Finding the strain along [1-100] under uniaxial stress that gives SiGe3 (P3m1) a set transverse strain

The transverse strain of SiGe3 (P3m1) depends on the strain along [1-100] under uniaxial stress. We look for the setting that gives 0.3 %, within 0.1 %. Each run uses PET-OMAD-S in UPET. We can run the calculation only at -2.4, -1.2, +1.2 and +2.4 %.

We begin with +2.4 %. This gives -0.5 %. Physics points the way here: a crystal that is stretched in one direction usually shrinks across it. With the value too low, we pick +1.2 %. The result is -0.3 %. Fit a straight line to the last two points. It predicts the target at about -2.4 %. At -2.4 %, the nearest setting, we obtain 0.6 %. The last two runs give a linear estimate of about -1.2 %. We choose -1.2 %, the closest setting, and find 0.3 %. This lies within the tolerance of the target, so the search ends.